### Finding the pressure that sets the lattice parameter a of Sc2Ge2Te5 (P-3m1)

Which pressure gives Sc2Ge2Te5 (P-3m1) a lattice parameter a of 4.093 Å, within 0.010 Å? Runs with rev-vdW-DF2 in VASP are used to find it. Runs are available only at 0, 2, 4, 6 and 8 GPa.

The first run, at 6 GPa, gives 4.016 Å. So far the result is too low. Because pressure usually shortens the lattice parameters, the search moved to 4 GPa. That run gave 4.061 Å. The last two runs, joined by a straight line, point to about 2.6 GPa. The next run is at 2 GPa, the nearest setting. It gives 4.111 Å. The search ends without a match. The target of 4.093 Å falls between the results for 2 GPa and 4 GPa. These are adjacent settings. Neither is within the tolerance. 2 GPa comes closest, at 4.111 Å. Interpolating linearly gives about 2.7 GPa.